## Matching a target mean nearest-neighbour distance within a set of crystals of four elements

This search examines 13 crystals of four elements for a mean nearest-neighbour distance of 2.76 Å, with a tolerance of 0.03 Å. Each candidate is calculated individually with PBEsol, using GPAW.

As a basis for the selection, the table lists the previously known mean atomic mass of each candidate.

```
candidate    structure  mean atomic mass (u)
CoPtSiGe          P4mm                    89
Li2MgSnS4           Pc                    36
CaCdAsCl         P-6m2                    66
BiAsPI            P3m1                   110
ZrTi2NiSi4          Pm                    45
Zr2HfTiO8           Pm                    45
ZrTiCN          P4/mmm                    41
BaZnGaPt           R3m                   117
Rb2AgBiBr6       Fm-3m                    97
CdHgPBr           Pmm2                   106
Zr2HfTiO8          I-4                    45
Zr2HfSnS8          I-4                    61
Co2Ni2Si3Ge         Pm                    49
```

Since earlier results for crystals of four elements show a larger mean nearest-neighbour distance mostly where the mean atomic mass is higher, the candidates are chosen with this in view.

1. The search begins with Zr2HfSnS8, which gives 2.48 Å.
2. The value is below the target. A higher mean atomic mass is therefore sought, and CoPtSiGe (89 u) is calculated next, giving 2.37 Å.
3. With CoPtSiGe, the result moves in the opposite direction to that suggested by the rule of thumb. The mean atomic mass is clearly not all that counts, and the search continues with the remaining candidates. As the result falls short of the target, the next candidate should have a higher mean atomic mass. BaZnGaPt, at 117 u, is chosen and yields 2.74 Å.

It is thus the crystal that was sought, and the search ends here.